# Transverse speed of sound of BaO (rock salt) versus share of O replaced by Se: search for a target value

We search for the share of O replaced by Se that brings the transverse speed of sound of BaO (rock salt) to 2.275 km/s, within 0.040 km/s, using PBEsol calculations in VASP 6.6.1. Runs can be made at 0, 25, 75 and 100 % and at no other settings.

We start at 100 % and obtain 2.111 km/s. With the value of the first run too low at the extreme setting, the search can proceed in one direction only. It continues with 75 %, giving 2.200 km/s. The step was too small. Going further, to 25 %, gives 2.404 km/s. No available setting reaches the target of 2.275 km/s within tolerance. The results for the neighbouring settings 25 % and 75 % bracket it, but neither is close enough. The closest is 75 %, with 2.200 km/s, and a straight line between the two results reaches the target at about 57 %.